Dependence of the band gap of CsPbCl3 (cubic perovskite) on biaxial strain in the plane normal to [111]

The question was at which biaxial strain in the plane normal to [111] the band gap of CsPbCl3 (cubic perovskite) comes to 1.45 eV, within 0.01 eV. We answered it with LDA calculations in the unnamed code. Only the settings 0, +0.5, +1, +1.5, +2 and +2.5 % can be computed.

The initial run at +0.5 % resulted in 1.50 eV. The result exceeded the target. A second run at +1.5 % was needed to see which way to move, and it gave 1.45 eV. This meets the tolerance. In total, the search required two runs.